**Finding the pressure that gives BaAgBi (P6_3/mmc) a chosen lattice parameter c**

Calculations with PBEsol in GPAW seek the pressure at which the lattice parameter c of BaAgBi (P6_3/mmc) equals 9.02 Å, within 0.01 Å. Runs can be made at 0, 0.5, 1 and 1.5 GPa only.

The first run is made at 0 GPa. The result is 9.17 Å. The last result was too high. In general, pressure usually shortens the lattice parameters. This led to 0.5 GPa as the next setting, with a result of 9.09 Å.

A straight line through the last two runs reaches the target at about 0.94 GPa. The nearest available setting is 1 GPa. It gives 9.02 Å. This is within the tolerance, and the search ended.